# Selecting from crystals that contain tellurium by effective electron mass

We searched 8 crystals that contain tellurium for one with an effective electron mass of 0.28 mₑ, to within 0.01 mₑ. Candidates were calculated one after the other with LDA in Quantum ESPRESSO 7.5.

The following table lists the band gap of each candidate, taken from earlier calculations.

```
candidate            band gap (eV)
BeCd2Te2Se (P3m1)            0.503
Mg6Te2SeS3 (P3m1)            1.317
K2AlInTe4 (I-42m)            1.113
Zn5TeS4 (I-4m2)              1.023
K2Te (antifluorite)          2.148
Ba2TeS (P4/mmm)              1.435
Sr4TeS3 (Pm-3m)              1.847
NaLiZn3Te4 (P-43m)           1.040
```

Among crystals that contain tellurium, a larger band gap mostly goes with a larger effective electron mass, according to earlier results. This guides which candidate to try next.

The first candidate is NaLiZn3Te4, whose effective electron mass comes out as 0.10 mₑ.

This is too low, so the next candidate should have a larger band gap. We chose Sr4TeS3, with a band gap of 1.847 eV, which gives 0.36 mₑ.

A linear estimate from the last two results places the target near a band gap of 1.599 eV. The closest remaining candidate is Ba2TeS, at 1.435 eV, which gives 0.34 mₑ.

Since the result is too high, we moved to a smaller band gap and calculated K2AlInTe4 (1.113 eV), obtaining 0.28 mₑ.

With this result, the crystal is identified after four runs.